I am searching for the share of V replaced by Cr that brings the density of TaVC2 (P-6) to 10.02 g/cm³, within 0.02 g/cm³. Each run is a PBE calculation in VASP 6.6.1. Runs are possible at 0, 33.3, 66.7 and 100 % and at no other setting.

Run 1 at 33.3 %: 9.71 g/cm³. That falls short of the target. I needed a second point to see the direction and took 100 %: 10.03 g/cm³.

That matches 10.02 g/cm³ within tolerance. Done. Exactly 10.02 g/cm³ would come at about 97.9 %, interpolating between runs.